**Locating a target mean nearest-neighbour distance among crystals of space group Cm**

Among 12 crystals of space group Cm, one with a mean nearest-neighbour distance of 2.4593 Å to within 0.0200 Å is sought. Each candidate in turn is calculated with PBEsol in the unnamed code.

For all candidates, the mean atomic mass is known beforehand. It is listed below.

| candidate | mean atomic mass (u) |
|---|---|
| Al2InB3Sb6 | 78 |
| Si5Ge2Sn | 51 |
| Ga3InSb2P2 | 79 |
| AlIn2BiAs2 | 103 |
| AlIn3O6 | 47 |
| Si3Ge | 39 |
| Si6GeSn | 45 |
| MgInAgSe3 | 81 |
| Ti3VO8 | 27 |
| Ga2In2Sb2AsP | 90 |
| Si3Ge11 | 63 |
| AlGa5P6 | 47 |

Earlier results for crystals of space group Cm show that those with a higher mean atomic mass mostly have a larger mean nearest-neighbour distance. This relation guides the choice among the candidates.

First, AlIn2BiAs2 is calculated. Its mean nearest-neighbour distance comes out as 2.5758 Å. The value exceeds the target, so the search moves to a lower mean atomic mass, taking MgInAgSe3 (81 u). Its result is 2.5675 Å. To bring the value down, a crystal with a lower mean atomic mass is needed. Si3Ge11, with 63 u, gives 2.4144 Å. Too low a result calls for a higher mean atomic mass. The choice falls on Al2InB3Sb6, whose mean atomic mass is 78 u, and it gives 2.3916 Å. The rule of thumb fails for Al2InB3Sb6, whose result lies further from the target. Other things besides the mean atomic mass matter, and the search continues. Since the value is too low, Ga3InSb2P2 is chosen next for its higher mean atomic mass of 79 u. It yields 2.4564 Å. This crystal meets the target, and the search ends after five runs.